Goal of this search: a volume per atom of 14.60 Å³ for Cu2O (Pn-3m), with a tolerance of 0.30 Å³. The setting varied is share of Cu replaced by Ag. Calculations use optB88-vdW in SIESTA 5.4.2. Only a limited set of settings is available. It consists of 0, 25, 75 and 100 %.

First try: 100 %. This gives 18.58 Å³. At the end of the range, the first run gave a value that is too high. That leaves settings on one side only. Next is 75 %, which gives 17.16 Å³.

Draw a straight line through the last two results. It hits the target at about 30 %. We run the nearest setting, 25 %, and get 14.61 Å³. Close enough. The target of 14.60 Å³ is reached, and the search ends after three runs.